In this example, the biaxial strain in the (001) plane is sought at which the density of TaNbN2 (Pmm2) reaches 11.460 g/cm³, within 0.030 g/cm³. The question is answered by calculations with PBEsol in Quantum ESPRESSO. Runs are restricted to a fixed set of settings, namely 0, +1, +2 and +3 %.

At +1 %, the first run gives 11.613 g/cm³. The result obtained so far is too high. This can be corrected by using the fact that stretching a crystal usually lowers its density. On that basis +3 % is chosen, giving 11.280 g/cm³.

If a straight line is drawn through the last two results, the target is reached at about +1.9 %. The run is made at the nearest available setting, +2 %, and gives 11.444 g/cm³. The value of 11.444 g/cm³ found at +2 % lies within the tolerance, so the search is finished after three runs.